The task is to find, among 15 crystals of space group Cmcm, one with a formation energy of -0.7130 eV/atom, within 0.1000 eV/atom. Candidates are calculated one by one with PBEsol in the unnamed plane-wave code. Below are the candidates with their mean nearest-neighbour distance, taken from earlier calculations.

```
candidate  mean nearest-neighbour distance (Å)
Ti2Nb                                   2.7302
CaSi                                    2.7394
TiSi2                                   2.4860
Ta3Ru                                   2.7624
K2PbO3                                  2.2566
CaNiO2                                  1.9866
Ti2W                                    2.5714
BaNiO2                                  2.0700
BaScIO2                                 2.4497
FeCo6Pt                                 2.4670
CrB                                     1.9528
Hf3N2O3                                 2.0826
MgZr2O5                                 2.0224
SrNiS2O                                 2.2018
RbBF4                                   1.6450
```

Earlier results for crystals of space group Cmcm show that a larger mean nearest-neighbour distance mostly goes with a higher formation energy. This guides the choice among these candidates.

For the first candidate, CaSi, the formation energy is -0.5867 eV/atom. Too high. Next comes Ti2Nb, whose mean nearest-neighbour distance is smaller at 2.7302 Å. Its result is 0.0873 eV/atom. Ti2Nb does not follow the rule of thumb. Its result lies further from the target. The mean nearest-neighbour distance is clearly not the only factor, and the search goes on. Since the result is too high, the next choice is TiSi2, with a smaller mean nearest-neighbour distance of 2.4860 Å. The calculation gives -0.6732 eV/atom. Its result lies within the tolerance of the target value, -0.7130 eV/atom. This crystal is the one sought.